## Finding a target longitudinal speed of sound among crystals that contain selenium

The task here is to find, among 11 crystals that contain selenium, a crystal whose longitudinal speed of sound is 2.71 km/s within 0.08 km/s. Each candidate is calculated in turn with PET-OMAD-S in UPET. The mean atomic mass of each candidate is already known and is listed in the table below.

```
candidate     structure  mean atomic mass (u)
Zn3Be2Te3Se2        R3m                  75.5
Tl2Bi2TeSe3          Cm                 148.9
AlInCdSe4           I-4                  81.4
LaSe          rock salt                 108.9
Mg2AlAgSe4        I-42m                  62.4
MgZnSeS             R3m                  50.2
CaSe          rock salt                  59.5
MgBeSe4          P2_1/c                  58.2
ZnCd5SeS5          P3m1                  72.2
Cd4Se3S           P-4m2                  89.8
Au2Se             Pn-3m                 157.6
```

The search is guided by a trend seen in earlier results for crystals that contain selenium, namely that those with a higher mean atomic mass mostly have a lower longitudinal speed of sound.

Starting with Zn3Be2Te3Se2, we obtain a longitudinal speed of sound of 4.23 km/s. Since the value is too high, we choose Tl2Bi2TeSe3, which has a higher mean atomic mass of 148.9 u. The calculation yields 2.67 km/s. Since the result falls within the tolerance, the search ends with this crystal.